The objective is a volume per atom of 13.756 Å³ for Sr2ZrHfO6 (P4/mmm), to within 0.080 Å³, by adjusting the pressure. Each run is a PBEsol calculation in VASP 6.6.1. Only the following settings can be evaluated: 0, 5, 10 and 20 GPa.

An initial run is made at 0 GPa and gives 13.933 Å³. With the result too high, the next setting is chosen on the side indicated by physics: pressure lowers the volume per atom. The run at 10 GPa returns 13.222 Å³. The target falls between the runs at 0 GPa and 10 GPa. The next run is therefore placed at 5 GPa and gives 13.553 Å³. Although the results for 0 GPa and 5 GPa enclose the target of 13.756 Å³, neither lies within the tolerance, and no setting between them is available. The closest result is 13.933 Å³, obtained with 0 GPa. A linear estimate puts the required setting at about 2.3 GPa.

A summary of the runs, arranged in the order in which they were made, is given in the following table.

```
pressure (GPa)  volume per atom (Å³)
0                             13.933
10                            13.222
5                             13.553
```